The hunt for a set Young's modulus among crystals of space group Pmm2

Among 10 crystals of space group Pmm2, the aim is one with a Young's modulus of 167.37 GPa, give or take 4.00 GPa. The Young's modulus is calculated with PET-MAD-S 1.6 in UPET for one candidate after another. For every candidate, the volume per atom is known from previous calculations:

| candidate | volume per atom (Å³) |
|---|---|
| GaBAsP | 16.709 |
| Ag2AuPd | 16.823 |
| PtIrW2 | 15.088 |
| Be2Cd4Te5Se | 29.558 |
| Al4As3P | 22.307 |
| TaW3Si3Ge | 15.020 |
| Ga4As3P | 22.146 |
| CdGeCS | 17.907 |
| Si5Ge8Sn3 | 23.981 |
| Al2Ga4AsP5 | 20.732 |

Earlier results for crystals of space group Pmm2 show that those with a larger volume per atom mostly have a lower Young's modulus, which helps guide the choice.

First up is Al4As3P, with a result of 104.53 GPa. Below the target, then. Next in line is CdGeCS, chosen for its smaller volume per atom of 17.907 Å³, and it gives 101.60 GPa. The result for CdGeCS moved away from the target, against the rule of thumb, so volume per atom is not all that counts. The search goes on. Since the value is below the target, TaW3Si3Ge follows, its volume per atom of 15.020 Å³ being smaller. It returns 164.74 GPa. That matches the target of 167.37 GPa, so this crystal is the one sought.